# Adjusting pressure to reach a specified median optical transition energy in CaAg2S2 (P-3m1)

Which pressure gives CaAg2S2 (P-3m1) a median optical transition energy of 4.6 eV, to within 0.1 eV? This is determined by calculations with LDA in Elk. Geometries were taken from a prior relaxation with HSE06. The choice of setting is restricted to 0, 5, 10 and 20 GPa.

Starting at 5 GPa gives 4.8 eV. This is above the target. One run does not show which way to go, so a second run is made at 0 GPa. It gives 4.6 eV. That meets the target of 4.6 eV. Search complete.